Using r2SCAN in Quantum ESPRESSO 7.5, I search for the biaxial strain in the (001) plane at which the band gap of ZrHfO4 (P-4m2) equals 4.72 eV, within 0.01 eV. The crystal structures used here had already been relaxed with PBE. The settings at which I am able to carry out runs are -2.25, -1.5, -0.75 and 0 %.

The first run, at −1.5 %, gives 4.83 eV.

Since the result lies above the target and one run says nothing about the direction, I add a run at −2.25 %, which gives 4.87 eV.

A straight line through the last two runs reaches the target at about +0.56 %. The nearest setting available is 0 %, which gives 4.72 eV.

This is within the tolerance, so the search ends here.